The task is to find the pressure at which the product of resistivity and mean free path of Mo (bcc) reaches 5.92 ×10⁻¹⁶ Ω m², within 0.01 ×10⁻¹⁶ Ω m². We answer it with PBE calculations in ABINIT. Here the available settings are 0, 1.5, 3 and 6 GPa, and results exist for no others.

A first calculation at 1.5 GPa yields 6.05 ×10⁻¹⁶ Ω m².

That lies above the target. To learn which way to move, we add a run at 6 GPa, which gives 5.91 ×10⁻¹⁶ Ω m². At 6 GPa we obtain 5.91 ×10⁻¹⁶ Ω m², close enough to 5.92 ×10⁻¹⁶ Ω m², so the search is complete after two runs.